**Search over pressure for a target density of PtGe (Pnma)**

This search looks for the pressure that gives PtGe (Pnma) a density of 13.31 g/cm³ ± 0.03 g/cm³. The runs are made with PBE in the unnamed code. Results can be obtained at -2, -1, 0, 0.3, 0.7, 1.5, 3, 5, 7.5 and 10 GPa only.

The search begins at 0 GPa, which gives 13.17 g/cm³. So far the value is too low. It is known that pressure raises the density. This points to 0.7 GPa as the next setting. The result is 13.24 g/cm³. A straight line through the last two runs reaches the target near 1.40 GPa. The nearest available setting is 1.5 GPa, which gives 13.31 g/cm³. This is within the tolerance. The search ends.